At which thickness of a film with (11-20) faces does the band gap of BN (wurtzite) come to 4.050 eV within 0.070 eV? This was determined from a series of PBE calculations performed with Quantum ESPRESSO 7.5. Runs are available at 3.8, 6.4, 8.9 and 11.5 Å and at no other settings.

Starting at 6.4 Å, we obtain 3.624 eV. This is too low, and since a single run does not indicate which direction to take, a second run was performed at 8.9 Å. It gives 3.847 eV. The change is in the correct direction but too small. A run at 11.5 Å, further along, gives 4.012 eV. This lies within the tolerance, and the search ends here.